# Search among crystals that contain nitrogen for a given band gap

Target: a band gap of 4.67 eV within 0.10 eV. Candidates: 11 crystals that contain nitrogen. Calculations: PBEsol0, VASP, one at a time. Structures: relaxed with PBEsol before these calculations.

The mean atomic mass of each candidate is already known:

| candidate | structure | mean atomic mass (u) |
|---|---|---|
| Ge3N4 | P31c | 39.13 |
| Y2GaN3 | I4/mmm | 48.26 |
| Zr2HfSn3N8 | C2/m | 59.22 |
| HfSiGeN4 | I2_12_12_1 | 47.89 |
| NaGe2N3 | Cmc2_1 | 35.05 |
| YGa4InN6 | P3m1 | 47.22 |
| YScInN3 | Imm2 | 48.45 |
| YScAlInN4 | Pm | 41.46 |
| Si3GeSeN4O | P1 | 30.79 |
| Si2GeN4 | P2_1/m | 26.40 |
| ScAlInN3 | P3m1 | 38.13 |

The choice is guided by earlier results for crystals that contain nitrogen, in which those with a higher mean atomic mass mostly have a smaller band gap. Starting with Zr2HfSn3N8, the band gap comes out as 1.82 eV. Since the last result is too low, the next candidate has a lower mean atomic mass: Ge3N4, at 39.13 u, giving 4.49 eV. A straight line through the last two results puts the target at a mean atomic mass of about 37.78 u. Nearest among those left: ScAlInN3 (38.13 u), which gives 3.61 eV. Against the rule of thumb, ScAlInN3 moved the result away from the target. Mean atomic mass alone does not decide, and the search goes on. Since the last result is too low, the next candidate has a lower mean atomic mass: Si3GeSeN4O, at 30.79 u, giving 5.55 eV. The last two results, joined by a straight line, place the target near a mean atomic mass of 34.12 u. NaGe2N3, with 35.05 u, comes nearest and gives 4.71 eV. The target is 4.67 eV, and this crystal meets it. Total: five runs.